## How the strain along [0001] under uniaxial stress can be chosen to give GaAs (wurtzite) a required mean nearest-neighbour distance

Our question concerns GaAs (wurtzite): for which strain along [0001] under uniaxial stress is its mean nearest-neighbour distance equal to 2.496 Å, within a tolerance of 0.001 Å? We answer it by calculation, using MACE with MACE-MPA-0. In the present case, a calculation can be run at 0, +1.2, +2.4 and +3.6 % only.

A first calculation is made at 0 %. The result is 2.486 Å.

Our result is too low, and we use what is known to decide the next step. As stretching a crystal usually moves its atoms apart, the appropriate setting is +1.2 %. With it we obtain 2.489 Å.

Assuming a straight line through the two most recent points, we expect the target at about +4.0 %. The run at +3.6 %, the nearest available setting, gives 2.496 Å.

With this result the target is met within the tolerance. In total the search required three runs.

To close this part, the runs are shown once more in a single table, in the order in which they were done.

| strain (%) | mean nearest-neighbour distance (Å) |
|---|---|
| 0 | 2.486 |
| 1.2 | 2.489 |
| 3.6 | 2.496 |